## Identifying a crystal with a target density among crystals that contain iron

Which of 12 crystals that contain iron has a density of 7.40 g/cm³, within 0.30 g/cm³? We calculated the density with PBEsol in Quantum ESPRESSO, one candidate at a time. The following table gives the known mean atomic mass of each candidate.

| candidate | structure | mean atomic mass (u) |
|---|---|---|
| FeCo2Pd5 | Pm | 88.23 |
| Fe2GeC4 | spinel | 33.19 |
| Fe2AsI | P-6m2 | 78.38 |
| FePdB2 | Pmc2_1 | 45.97 |
| MgFeO3 | R-3 | 25.63 |
| VAlFe2 | Heusler | 47.40 |
| FeCo4CuS8 | F-43m | 43.69 |
| AlFeCo2 | Cmcm | 50.17 |
| MnFeCo6Ni6Pt2 | I-42m | 75.42 |
| FeF2 | rutile | 31.28 |
| MnFePt6 | P4/mmm | 160.16 |
| Ti4FeCoO8 | F-43m | 31.02 |

Among crystals that contain iron, a higher mean atomic mass has mostly been found together with a higher density in earlier results, and the selection of candidates was guided accordingly. The calculation for MgFeO3, taken first, gives 4.52 g/cm³. As the result falls short of the target, we turned to a crystal with a higher mean atomic mass, namely AlFeCo2 (50.17 u), which yields 7.47 g/cm³. This crystal thus satisfies the target of 7.40 g/cm³ within the tolerance and is the one sought.